### Finding the thickness of a film with (110) faces that gives AlN (rock salt) the right minimum direct gap

At what thickness of a film with (110) faces does AlN (rock salt) arrive at a minimum direct gap of 1.26 eV, give or take 0.02 eV? The search below answers this with LDA calculations in SIESTA. The crystal structures used here had previously been brought to equilibrium with PBEsol. Runs are available at 5.7, 11.5, 17.2 and 22.9 Å and at no other settings.

Starting at 5.7 Å, the calculation returns 0.87 eV. Since the opening run was already at an extreme setting and fell short, the search could only move in one direction from there. It turned next to 17.2 Å, which yields 1.34 eV. Since the results at 5.7 Å and 17.2 Å bracket the target, the search moves to 11.5 Å, in between them, and obtains 1.26 eV. That falls inside the tolerance, which brings the search to a close.